Biaxial strain in the plane normal to [111] needed for a given pressure in GaP (zinc blende)

Which biaxial strain in the plane normal to [111] gives GaP (zinc blende) a pressure of 1.07 GPa, to within 0.20 GPa? PBE runs in the unnamed code settle this. Runs are possible only at the following settings: -2.5, -2.08, -0.83, -0.42, +0.83, +1.25, +2.08 and +2.5 %.

First run: +1.25 %, giving −1.44 GPa. So far the value is too low, and stretching a crystal lowers the pressure in it. Hence the next run uses +0.83 %. Result: −0.97 GPa. A straight line through the last two runs reaches the target at about −0.99 %. The nearest available setting is −0.83 %, which gives 1.05 GPa. This lies within the tolerance of the target, so no further run is needed. Total: three runs.